**Electron affinity of MoS2 (P6_3/mmc) as a function of number of layers**

The number of layers at which the electron affinity of MoS2 (P6_3/mmc) reaches 4.11 eV, within 0.01 eV, is sought by calculations with PBE+D3(BJ) in VASP. Runs are possible only at the following settings: 1, 2, 3 and 4 layers.

The initial calculation is performed at 3 layers and yields 4.27 eV. The value exceeds the target. Since the direction is not known from a single run, a second run is made at 4 layers, giving 4.32 eV. As the result moved away from the target, the next run is placed on the other side, at 1 layer, where 4.10 eV is obtained. The result is close enough to 4.11 eV, so the search is ended. In total, three runs were made.